Among 9 crystals of space group P6_3mc that contain oxygen, I wanted to find one with a band gap of 3.00 eV, allowing 0.10 eV. Rather than calculating all of them, I computed the band gap with LDA in VASP for one candidate after another. The atomic positions and cell shapes are those obtained by an earlier relaxation with r2SCAN.

The following table shows the mean atomic mass for each candidate, known in advance.

```
candidate  mean atomic mass (u)
TiSiO4                    23.32
CaAlAsO                   39.50
HfSiO4                    45.10
SiGeO4                    27.45
SnSiO4                    35.13
Zn4S3O                    46.71
CaInAsO                   61.45
CaGaAsO                   50.18
Ca2SiO4                   24.61
```

In earlier results for crystals of space group P6_3mc that contain oxygen, the mean atomic mass and the band gap have mostly moved in opposite directions, a higher mean atomic mass going with a smaller band gap. I follow this trend in picking the next candidate.

1. A first calculation, for Zn4S3O, gives 1.28 eV.
2. Too low. The next choice is therefore SnSiO4, with a lower mean atomic mass of 35.13 u. Its result is 2.96 eV.

The search is over: this is the crystal that meets the target of 3.00 eV.